**A target minimum direct gap among crystals of space group Cm**

The search covers 15 crystals of space group Cm and stops at one whose minimum direct gap is 2.770 eV, within 0.100 eV. Calculations use rSCAN in VASP 6.6.1, one candidate per run. These calculations start from structures relaxed with another method, r2SCAN. The mean atomic mass of each candidate is already known and is listed below.

| candidate | mean atomic mass (u) |
|---|---|
| YScAlInN4 | 41 |
| GaIn4BP6 | 60 |
| HfTiO4 | 48 |
| Sc2Ge2Te4Se | 92 |
| Mg2Zn3CdO6 | 38 |
| HfGa4Si2GeO14 | 37 |
| Al5InN6 | 28 |
| LaNb2AlO8 | 40 |
| ZrSi2GeO8 | 29 |
| AlGa2InP4 | 51 |
| Ba2SrTi3O9 | 43 |
| HfIn4Si2GeO14 | 45 |
| Mg5Se2S3 | 38 |
| Al6Sb5As | 70 |
| HfAl4Si2GeO14 | 29 |

The choice of candidate follows a trend from earlier results for crystals of space group Cm: where the mean atomic mass is higher, the minimum direct gap is mostly smaller.

For ZrSi2GeO8, the first candidate, the result is 4.814 eV. With the value too high, GaIn4BP6 follows, with a higher mean atomic mass of 60 u. It yields 0.710 eV. The result is too low, so the next candidate has a lower mean atomic mass: HfGa4Si2GeO14, with 37 u. It gives 3.567 eV. Linear estimate from the last two results: a mean atomic mass of about 43 u. Nearest candidate left: Ba2SrTi3O9, with 43 u, giving 2.776 eV. This crystal is the one that was looked for, and the search ends after four runs.